### Finding the share of W replaced by Mo that gives WO3 (ReO3 type) a chosen maximum zone-centre vibration frequency

The question here is at which share of W replaced by Mo the maximum zone-centre vibration frequency of WO3 (ReO3 type) reaches 1009.0 cm⁻¹, to within 3.0 cm⁻¹. We answer it with PBEsol calculations in the unnamed code. The available settings are 0, 33.3, 66.7 and 100 %. Any answer therefore has to be one of these values.

The first run, at 100 %, gives 974.2 cm⁻¹. We started at the edge of the range of settings. That result was too low, which left only the settings on one side as candidates. Of these, 66.7 % came next, with a result of 1009.9 cm⁻¹.

The value is within the tolerance, which completes the search after two runs. If we interpolate between the runs, the setting for exactly 1009.0 cm⁻¹ comes out at about 67.5 %.